At which strain along [111] under uniaxial stress does the volume per atom of BaTiO3 (cubic perovskite) reach 12.39 Å³, within 0.01 Å³? We answer this with PET-OMAD-S calculations in UPET 0.3.1. The setting must come from the list -3.6, -2.4, -1.2 and 0 %, as these are the only values at which a run is possible.

At −1.2 %, the starting point, the calculation yields 12.47 Å³. The value so far is too high. Since stretching a crystal usually gives it more volume, the next run moves to −3.6 %, which gives 12.30 Å³. A linear estimate from the last two runs places the target near −2.3 %. We run at −2.4 %, the closest available setting, and obtain 12.38 Å³. With this value inside the tolerance, the search stops. It takes three runs in all.